We had 13 crystals of two elements and wanted one with a density of 7.468 g/cm³, give or take 0.200 g/cm³. Each candidate took its own PBE+TS calculation in VASP, one after the other.

The table below gave the mean atomic mass of each candidate, known before the search started.

```
candidate    structure  mean atomic mass (u)
BN         zinc blende                  12.4
ZrN          rock salt                  52.6
BaS          rock salt                  84.7
MoSe2         P6_3/mmc                  84.6
GaAs              Amm2                  72.3
GaAs          wurtzite                  72.3
HgS        zinc blende                 116.3
GaP           wurtzite                  50.3
InAs       zinc blende                  94.9
ZnS           wurtzite                  48.7
SnTe         rock salt                 123.2
TaN          NiAs type                  97.5
TaSe2        CdI2 type                 113.0
```

The choice was guided by earlier results for crystals of two elements, where those with a higher mean atomic mass mostly also had a higher density.

First up was ZnS. Its density was 4.043 g/cm³. Since the result was below the target, we moved to a higher mean atomic mass and took MoSe2 (84.6 u), which gave 7.023 g/cm³. We drew a straight line through the last two points, which hit the target at a mean atomic mass of about 90.0 u. The closest remaining candidate was InAs (94.9 u), and it came out at 5.510 g/cm³. For InAs the value went the wrong way, which showed that mean atomic mass did not tell the whole story. The search continued. With the result below the target, we chose HgS, which had a higher mean atomic mass at 116.3 u, and got 7.398 g/cm³. This was the crystal we wanted, so we stopped there.